# Protocol: selecting one of the films with (111) faces by its surface energy

Which of 11 films with (111) faces has a surface energy of 0.8 J/m², within 0.1 J/m²? I calculate the surface energy candidate by candidate with PET-OMat-S in UPET.

The table below lists the mean nearest-neighbour distance of each candidate, taken from earlier calculations.

| candidate | crystal structure | film | mean nearest-neighbour distance (Å) |
|---|---|---|---|
| FeCo3(111) | Cu3Au type | 6.0 Å | 2.48 |
| Ag3Pd(111) | Cu3Au type | 9.4 Å | 2.85 |
| Fe3Ge(111) | Cu3Au type | 6.2 Å | 2.53 |
| Ni(111) | fcc | 10.2 Å | 2.46 |
| AgSn2(111) | fluorite | 11.8 Å | 2.91 |
| Mg2Sn(111) | antifluorite | 3.9 Å | 2.88 |
| CuAu3(111) | Cu3Au type | 9.2 Å | 2.79 |
| Be2B(111) | antifluorite | 7.9 Å | 1.94 |
| FePd3(111) | Cu3Au type | 6.7 Å | 2.68 |
| Rb2TiCl6(111) | Fm-3m | 17.7 Å | 2.63 |
| Nb(111) | bcc | 9.4 Å | 2.72 |

Earlier results for films with (111) faces show that those with a larger mean nearest-neighbour distance mostly have a lower surface energy. I use this to guide the choice of the next candidate. For the first candidate, Fe3Ge(111), the result is 1.6 J/m². With the result above the target, I go to a larger mean nearest-neighbour distance and calculate Ag3Pd(111) (2.85 Å). It gives 0.8 J/m². This crystal is the one I was looking for, so the search ends here.